# Picking a crystal by its minimum direct gap from among crystals that contain magnesium

I had 11 crystals that contain magnesium and wanted one with a minimum direct gap of 2.27 eV, give or take 0.20 eV. Using G0W0@PBEsol in VASP, I calculated the minimum direct gap for one candidate after another. The geometries were relaxed beforehand, using PBEsol.

For every candidate, the mean atomic mass is already known:

```
candidate         mean atomic mass (u)
MgSnO3 (R-3)                        38
MgCdHgSe3 (P3m1)                    96
MgZnO2 (Pmc2_1)                     30
MgO (rock salt)                     20
BaMg2Sb2 (P-3m1)                    86
Mg2ZnO3 (P-3m1)                     27
Mg3CdO4 (Pm-3m)                     31
MgTe (NiAs type)                    76
Mg2As2O7 (C2/m)                     28
K2MgH4 (I4/mmm)                     15
CaMg2P2 (P-3m1)                     30
```

Among crystals that contain magnesium, earlier results suggest that a higher mean atomic mass mostly goes with a smaller minimum direct gap. That gave me a way to choose.

First up is Mg2ZnO3, with a minimum direct gap of 5.31 eV.

That is too high, so next comes a crystal with a higher mean atomic mass: MgTe, with 76 u. It gives 2.91 eV.

A straight line through the last two results puts the target at a mean atomic mass of about 89 u. Of the remaining candidates, BaMg2Sb2 comes nearest (86 u), and it gives 2.17 eV.

This is the crystal I was looking for, and the search ends after three runs.